We look for the pressure that brings the change in volume per atom of AlGaCu2O4 (P2/m) to -4.392 %, within 0.200 %, using PBE+D3 calculations in CP2K. Each candidate setting must come from this list: 2.5, 5, 7.5 and 10 GPa.

The first run, at 10 GPa, gives -5.593 %.

No setting lies past the first one, and that first run gives a value that is too low. The search therefore turns to the remaining side and tries 7.5 GPa, which produces -4.340 %.

This one is within the tolerance, and the search finishes.